This section searches 9 crystals that contain titanium for one with a density of states near the Fermi level of 0.85 states/eV per atom to within 0.04 states/eV per atom, calculating the density of states near the Fermi level of each candidate in turn with revPBE in Elk. The calculations used structures previously relaxed with PBE. Known mean atomic mass of the candidates:

| candidate | mean atomic mass (u) |
|---|---|
| TiCu (CsCl type) | 56 |
| TiC (rock salt) | 30 |
| TiB2 (P6/mmm) | 23 |
| TiN (rock salt) | 31 |
| TiRu (CsCl type) | 74 |
| TiCu (WC type) | 56 |
| Ti4O5 (I4/m) | 30 |
| TiAlNi2 (Heusler) | 48 |
| TiAl2Ag (P4/mmm) | 52 |

The selection uses a trend seen in earlier results for crystals that contain titanium: a higher mean atomic mass mostly comes with a higher density of states near the Fermi level.

Run 1: TiCu (CsCl type), density of states near the Fermi level 1.93 states/eV per atom. This is too high, so a crystal with a lower mean atomic mass is next: TiB2, with a mean atomic mass of 23 u. It gives 0.13 states/eV per atom. The straight line through the two latest results reaches the target near a mean atomic mass of 36 u. The nearest candidate left is TiN, at 31 u, which gives 0.42 states/eV per atom. A straight line through the previous two results gives a mean atomic mass of about 43 u for the target. Next is TiAlNi2 (48 u), the nearest remaining, with 0.88 states/eV per atom. This is within the tolerance of the target, so this crystal is the one sought.